Among 15 crystals that contain tin, one with a band gap of 1.7 eV, within 0.1 eV, was sought. Each candidate was calculated in turn with PW91 in PySCF. The structures used here had first been relaxed with PBE.

The table below gives the known mean atomic mass of each candidate.

| candidate | structure | mean atomic mass (u) |
|---|---|---|
| Ti2SnPbS6 | P4/mmm | 61 |
| Ti2SnPbSe6 | P4/mmm | 90 |
| SiSn3O8 | C2/m | 43 |
| BaAg2SnSe4 | I222 | 98 |
| Si4Ge5Sn | I-4m2 | 59 |
| Sn6Te3Se2S | C2/m | 107 |
| SnPbO3 | cubic perovskite | 75 |
| SnC3 | P-4m2 | 39 |
| Cs2Sn2Br3Cl3 | Pmmm | 85 |
| WSn2 | P6_222 | 140 |
| Cs4SnS4 | P-43m | 87 |
| Sn5Te4S | I4/mmm | 114 |
| GeSn5N8 | Pm | 56 |
| SnSiO4 | Cmmm | 35 |
| Ca2TiSnO6 | P4/mmm | 34 |

Earlier results for crystals that contain tin showed that those with a higher mean atomic mass mostly had a smaller band gap. This guided the choice of candidates.

1. The search began with Si4Ge5Sn, whose band gap came out as 0.3 eV.
2. The value fell short of the target, so the search moved to a lower mean atomic mass, taking Ca2TiSnO6 (34 u). It gave 1.8 eV.

This crystal met the target of 1.7 eV and was therefore the one sought.